Among 9 crystals that contain rubidium, we look for one whose volume per atom comes to 44.384 Å³, allowing 0.500 Å³. The volume per atom is obtained with MACE-MPA-0+D3(BJ) in MACE, candidate by candidate. Already available for all candidates is the mean atomic mass, listed in the following table.

```
candidate	structure	mean atomic mass (u)
RbBH8O7	P-1	12.73
Rb2MnF6	Fm-3m	37.76
RbKMg2F6	Fm-3m	28.72
RbNaSeO4	P-3m1	35.92
RbCl	P6_3/mmc	60.46
RbInH4	I-4m2	34.05
RbNaS3	Cmc2_1	40.93
RbF	rock salt	52.23
Rb2KFeF6	Fm-3m	37.99
```

Within crystals that contain rubidium, earlier results show the volume per atom mostly rising as the mean atomic mass does, so that a higher mean atomic mass points to a larger volume per atom. This guides the selection.

The first candidate is RbBH8O7, whose volume per atom comes out at 10.236 Å³.

Below the target as it is, this result calls for a crystal with a higher mean atomic mass. The choice falls on RbCl, with 60.46 u, which gives 44.396 Å³.

With this result inside the tolerance, the search among the crystals stops here.